The task is to find the strain along [001] under uniaxial stress at which the Debye temperature of ScAl2GaN4 (P4mm) reaches 921.89 K, within 1.00 K. This is determined by calculations with PBEsol in Quantum ESPRESSO 7.5. Runs are limited to -1, 0, +1 and +2 %.

Run 1 at 0 % gives 916.16 K.

The result falls short of the target. A second run at −1 %, needed to establish the direction, yields 922.53 K. The result is within the tolerance, so no further runs are needed. Total: two runs.